Calculations with PBE, performed in VASP 6.6.1, are used to determine the biaxial strain in the (0001) plane at which SiC (R3m) attains a minimum direct gap of 2.845 eV, to within 0.005 eV. The set of settings at which calculations were possible is limited to 0, +1.2, +2.4 and +3.6 %.

The starting point is 0 %, for which the calculation returns 2.948 eV.

A value that is too high at an extreme setting leaves only one direction open. Accordingly, +2.4 % was examined next, and it gave 2.894 eV.

On a linear estimate from the last two points, the target should be reached at roughly +4.6 %. At +3.6 %, the nearest setting available, the calculation gives 2.843 eV.

With this result inside the tolerance, the search is complete after three runs.

For reference, the table below lists every run discussed so far, arranged in the order of execution.

\begin{tabular}{lr}
\hline
strain (\%) & minimum direct gap (eV) \\
\hline
0 & 2.948 \\
2.4 & 2.894 \\
3.6 & 2.843 \\
\hline
\end{tabular}